For ZrHf2Pb3O9 (P4/mmm), the pressure is varied until the density reaches 9.92 g/cm³, within 0.02 g/cm³. Each value comes from LDA in SIESTA 5.4.2. Runs are restricted to 0, 2.5, 5 and 10 GPa, and no other settings can be requested.

Starting at 5 GPa, the result is 10.03 g/cm³. So far the result is too high. It is known that pressure raises the density, so 0 GPa is the next setting to try. It gives 9.78 g/cm³. A straight line through the two latest runs hits the target near 2.8 GPa, so the next run is at 2.5 GPa. It gives 9.91 g/cm³. This meets the target of 9.92 g/cm³ within tolerance, and the search ends after three runs in total.